Tuning W2MoO9 (Cmmm) to a chosen volume per atom by varying the strain along [010] under uniaxial stress

We want to find the strain along [010] under uniaxial stress that brings the volume per atom of W2MoO9 (Cmmm) to 15.610 Å³, give or take 0.020 Å³, using PBE in SIESTA. Runs can be done at -2, -1, 0, +1 and +2 %, but not at any setting in between or beyond.

Our starting point is -1 %, which gives 15.257 Å³. The value we have is too low, and we know that stretching a crystal usually gives it more volume. That points us to 0 %. This run gives 15.371 Å³.

Drawing a straight line through the last two points puts the target near +2.1 %, so we run at +2 %, the closest setting available, and get 15.601 Å³. This lies within the tolerance, and we stop here after three runs.